## Looking among crystals that contain niobium for one with a given formation energy

Here 9 crystals that contain niobium are screened for a formation energy of -2.205 eV/atom, with a tolerance of 0.100 eV/atom, by calculating one candidate after the other with PBE in CP2K 2026.2.

Here are the values of mean nearest-neighbour distance for the candidates, all from earlier calculations:

```
candidate   structure  mean nearest-neighbour distance (Å)
Li2NbSbO6          R3                                2.006
NbWO4         P-42_1m                                2.001
Zr2TaNbO8       P-4m2                                2.066
NbV         CsCl type                                2.746
Ba2ZrNbO6      P4/mmm                                2.251
Hf2NbNiSi4         Pm                                2.471
NbNO           I4_1md                                1.939
TiNbAl10         P312                                2.809
Nb2WO8           Cmmm                                1.913
```

The choice of candidates is guided by earlier results for crystals that contain niobium, in which a larger mean nearest-neighbour distance has mostly gone together with a higher formation energy. Nb2WO8 was calculated first and gives a formation energy of -2.448 eV/atom. Being too low, this calls for a candidate with a mean nearest-neighbour distance that is larger. NbWO4, at 2.001 Å, gives -2.230 eV/atom. This is the one we were after, which ends the search after two runs.